The question was which of 11 crystals of space group Pmmm has a Debye temperature of 488.0 K, within 10.0 K. I calculated the Debye temperature one candidate at a time with PBE in CP2K. Here is the mean nearest-neighbour distance for each candidate, taken from earlier calculations:

```
candidate  mean nearest-neighbour distance (Å)
CsGeI2Cl                                  3.10
HfVSi2                                    2.63
SiGe2SnO8                                 1.90
TaVSi2                                    2.55
TaNbMo2                                   2.78
AlCoCu                                    2.40
VMoSi2                                    2.52
CsPbI2Cl                                  3.29
ZrTaGe2                                   2.72
ZrTaSi2                                   2.67
VWSi2                                     2.52
```

To choose, I relied on what earlier results show for crystals of space group Pmmm: where the mean nearest-neighbour distance is larger, the Debye temperature is mostly lower.

I started with VWSi2, which gave 438.1 K. Too low, so I picked AlCoCu, whose mean nearest-neighbour distance of 2.40 Å is smaller. Its result was 441.5 K. With the result too low, SiGe2SnO8 came next because of its smaller mean nearest-neighbour distance (1.90 Å). It gave 688.2 K. Unfortunately, the search ended without finding it. What the results and the search rule point to is a mean nearest-neighbour distance between 1.90 Å and 2.40 Å, and there is no untested candidate left in that range. The closest value was that of AlCoCu, at 441.5 K.